Among 13 crystals of space group P2_1/c, one with a maximum zone-centre phonon frequency without LO shift of 1019.45 cm⁻¹, within 20.00 cm⁻¹, is sought. The maximum zone-centre phonon frequency without LO shift is calculated for one candidate at a time at the MACE-MPA-0 level with MACE.

Below, the candidates are given with the mean nearest-neighbour distance known from earlier calculations.

| candidate | mean nearest-neighbour distance (Å) |
|---|---|
| CaLa2SnO6 | 2.177 |
| ZnAg2O2 | 2.072 |
| BaSc2ZrO6 | 2.063 |
| TaMoO4 | 2.026 |
| TaRuO4 | 2.032 |
| LiCoF4 | 1.923 |
| MnIrS4 | 2.268 |
| La2YScO6 | 2.195 |
| TiTaO4 | 2.027 |
| LaAgTeS | 2.691 |
| TaFeO4 | 1.994 |
| BaPO3 | 1.791 |
| LuScAl2O6 | 1.856 |

In previous results for crystals of space group P2_1/c, the mean nearest-neighbour distance and the maximum zone-centre phonon frequency without LO shift tend to move in opposite directions, so a larger mean nearest-neighbour distance is taken to indicate a lower maximum zone-centre phonon frequency without LO shift when candidates are selected. For LuScAl2O6, chosen as the starting candidate, the maximum zone-centre phonon frequency without LO shift is found to be 798.07 cm⁻¹. As the result is too low, BaPO3 is calculated next, its mean nearest-neighbour distance of 1.791 Å being smaller. It yields 1023.47 cm⁻¹. This crystal is therefore the one sought, and the search was ended after two runs.